Which of 10 crystals of three elements has a band gap of 4.399 eV, within 0.200 eV? We calculate the band gap for one candidate at a time with PBEsol in the unnamed code.

The following table summarises what earlier calculations tell us about the formation energy of each candidate.

| candidate | structure | formation energy (eV/atom) |
|---|---|---|
| NbSiC2 | R3m | 0.1268 |
| RbReO4 | I4_1/a | −1.9269 |
| GaIn5Sb6 | P3m1 | −0.0546 |
| ZrTiN2 | Cm | −1.8762 |
| MgZnSe2 | R3m | −0.9262 |
| Si4GeC5 | P3m1 | −0.1344 |
| URuB4 | Cmmm | −0.5418 |
| Zn6Se5S | P31m | −0.6893 |
| SiGeO4 | F-43m | −2.1755 |
| W5Mo3N8 | C2/m | −0.4681 |

Previous results for crystals of three elements point to a simple trend, in which those with a higher formation energy mostly have a smaller band gap. The choice of candidates follows this trend.

We start with MgZnSe2, which gives 1.581 eV.

Too low, so we move to a lower formation energy and try SiGeO4 (−2.1755 eV/atom). Its result is 4.242 eV.

This crystal meets the target of 4.399 eV within the tolerance, which ends the search after two runs.